# Band gap of crystals that contain bismuth: selection of a candidate

Among 11 crystals that contain bismuth, one with a band gap of 1.125 eV within 0.100 eV is sought. Each candidate is calculated separately using HSE06 in VASP 6.6.1.

Values of the formation energy from earlier calculations are available for the candidates and are summarised below.

```
candidate    structure  formation energy (eV/atom)
Li3BiO4          I-42m                      -1.539
Ba2Ca2BiPS        I4mm                      -1.388
TaBiO4        I4_1/amd                      -2.129
Li9BiSb2          Immm                      -0.695
NbBiO4          I4_1/a                      -2.176
InBiO3             R3c                      -1.384
Pb2Bi2O7         Fd-3m                      -0.959
Ba2Ca2BiSbS       I4mm                      -1.503
In2CuBiSe2       I-4m2                      -0.346
Ge2Bi2Se5           Cm                      -0.256
Ge2Bi2O7         Fd-3m                      -1.432
```

Among crystals that contain bismuth, a higher formation energy has mostly gone together with a smaller band gap in earlier results, and the choice was made accordingly.

1. Starting with Li3BiO4, the calculated band gap is 3.122 eV.
2. The value exceeds the target. Next is Li9BiSb2, whose formation energy is higher, at -0.695 eV/atom. The result is 1.056 eV.

The search ends here, as this crystal fits the target. In total, two runs were made.